Going through films with (10-10) faces to match an ionisation energy

Let's search 9 films with (10-10) faces for one whose ionisation energy comes to 4.16 eV, within 0.08 eV, calculating one candidate at a time with r2SCAN in VASP.

So we start from what earlier calculations give for the band gap of each candidate:

```
candidate          crystal structure    film  band gap (eV)
LiGaPb2O6(10-10)               P-31m   4.7 Å           0.49
MgTe(10-10)                 wurtzite   7.9 Å           3.11
ZnSe(10-10)                 wurtzite   3.5 Å           2.79
MgCd5SeS5(10-10)                P31m  12.4 Å           2.27
ZrSiC2(10-10)                 P6_3mc   5.7 Å           0.17
MgZn3Cd2O6(10-10)               P31m   5.1 Å           1.77
KBiS2(10-10)                    R-3m   4.8 Å           0.78
AlGa5N6(10-10)                  P31m   4.8 Å           1.72
ScAl2GaO6(10-10)               P-3m1  10.9 Å           2.99
```

Because earlier results for films with (10-10) faces show a larger band gap mostly paired with a higher ionisation energy, the band gap guides which candidate to try.

We start with ZrSiC2(10-10), whose ionisation energy comes out as 2.94 eV. This undershoots. The search turns to AlGa5N6(10-10), whose band gap is larger at 1.72 eV. The result is 5.73 eV. From a straight line through the last two results, we'd want a band gap around 0.85 eV. That points to KBiS2(10-10) (0.78 eV), with a result of 4.21 eV. So the search is over, since this crystal is the one being looked for.